Which pressure brings the change in volume per atom of ZnSO4 (F-43m) to -6.744 %, within 0.200 %? Calculations with PET-OMat-S in UPET 0.3.1 can answer this. Runs are possible at 1.5, 3, 4.5 and 6 GPa and at no other settings.

At 1.5 GPa, the calculation gives -1.969 %.

Since the starting point was an extreme setting and the result was too high, the search can only move in one direction. The next candidate is 4.5 GPa, and it yields -5.298 %.

A straight line through the last two runs reaches the target at about 5.8 GPa. The nearest available setting is 6 GPa, which gave -6.738 %.

This agrees with -6.744 % within the tolerance, so no further runs are needed.